The aim is to find the biaxial strain in the (001) plane at which the phonon-limited hole mobility at 300 K of AlAs (zinc blende) reaches 205 cm²/(V s), within 6 cm²/(V s). Calculations with PBEsol in Quantum ESPRESSO 7.5 are used to answer this. For the mobility, the bands were fitted to HSE06 in VASP, and the electron–phonon couplings come from a GGA in Quantum ESPRESSO. Only the settings -2.25, -1.5, -0.75 and 0 % were available for the runs.

A first calculation at 0 % returns 192 cm²/(V s).

The opening run sat at one end of the available settings, and the value it produced was too low. The remaining candidates all lie on one side, so -0.75 % comes next. Its result is 224 cm²/(V s).

Both neighbouring settings, -0.75 % and 0 %, miss the tolerance, although the target of 205 cm²/(V s) lies between their results. The search therefore reports 0 % as the closest, with 192 cm²/(V s). Interpolating linearly between the two results gives an estimate of about -0.30 %.